Screening crystals that contain sulfur for a target density

Among 8 crystals that contain sulfur, a crystal with a density of 4.0 g/cm³, within 0.2 g/cm³, is sought. Each candidate is calculated in turn with MACE-MPA-0+D3(BJ) using MACE.

Each candidate is listed below with its mean atomic mass, which is already known.

```
candidate	structure	mean atomic mass (u)
CdZnS2	P-4m2	60.5
SnS2	P4_2/nmc	60.9
Bi4Te4SeS	C2/m	145.7
HfSO	P2_13	75.5
ZrHf3Se5S3	P3m1	93.1
Mg3HgTe2S2	Cm	74.1
ZnGa2S4	I-42m	47.6
LiGaS2	Pmn2_1	35.2
```

The choice of candidates follows a trend seen in earlier results for crystals that contain sulfur, where a higher mean atomic mass mostly goes with a higher density.

1. The calculation for ZrHf3Se5S3, chosen first, gives a density of 6.7 g/cm³.
2. With the result too high, the search turns to a lower mean atomic mass. ZnGa2S4, with 47.6 u, gives 3.8 g/cm³.

The result agrees with the target of 4.0 g/cm³ within the tolerance. The search ends with this crystal.